Among 12 crystals that contain barium, a crystal with a mean nearest-neighbour distance of 2.76 Å, within 0.05 Å, was sought. The mean nearest-neighbour distance was calculated for one candidate at a time with PBEsol in VASP.

The following table lists the known mean atomic mass of each candidate.

```
candidate               mean atomic mass (u)
Ba3SrTaNbO9 (P3m1)                      61.2
BaPd2SeC (P4mm)                         88.2
Ba2Bi (I4/mmm)                         161.2
K2BaMgP2O8 (P-3m1)                      30.7
Ba4ZrTiSn2O12 (I4/mmm)                  55.9
Ba3C (P6_3/mcm)                        106.0
Ba2NbPbO6 (P4/mmm)                      67.1
Ba2HgO3 (C2/c)                          87.2
Ba2SrNb3O9 (Cmmm)                       52.3
Ba2ZrGeO6 (Fm-3m)                       53.5
BaCaAsI (Pmm2)                          94.8
BaSrGe (half-Heusler)                   99.2
```

Among crystals that contain barium, a higher mean atomic mass has mostly gone with a larger mean nearest-neighbour distance in earlier results, and the selection was made accordingly.

The search starts with Ba2HgO3, which gives 2.32 Å. This is below the target, so a crystal with a higher mean atomic mass was chosen next: Ba3C, whose mean atomic mass is 106.0 u. It gives 2.74 Å. The result matches the target of 2.76 Å within the tolerance, so this is the crystal sought.